The question is at which biaxial strain in the (0001) plane the strain normal to the plane of InSb (wurtzite) reaches 1.12 %, within 0.10 %. We answer it with PBEsol calculations in Quantum ESPRESSO. Only the settings -2, -1, +1 and +2 % can be used here, so any value in between has to be judged from these runs.

A first calculation at +1 % returns -0.53 %. At this point the result is too low. It is known that a crystal that is stretched in a plane usually gets thinner across it. Following that, the next run uses -1 %, and the value there is 0.57 %. From a linear estimate through the last two points, the target should be reached at roughly -2.0 %. Running at the nearest setting, -2 %, gives 1.15 %. That meets the target within the tolerance, which ends the search after three runs.